The question here is at which pressure the density of BaMgSe2 (R-3m) reaches 5.08 g/cm³, within 0.03 g/cm³. We answer it with calculations using PBEsol in GPAW. Results can be looked up for the settings 0, 2, 4 and 6 GPa, but not for any intermediate setting.

The first run, at 0 GPa, gives 4.88 g/cm³. Given that the value is too low and that pressure raises the density, the appropriate next setting is 4 GPa. It yields 5.23 g/cm³.

Drawing a straight line through the last two results, we expect the target at about 2.3 GPa. The run at 2 GPa, the nearest setting we can use, gives 5.06 g/cm³. With this result the target of 5.08 g/cm³ is met, and the search ends.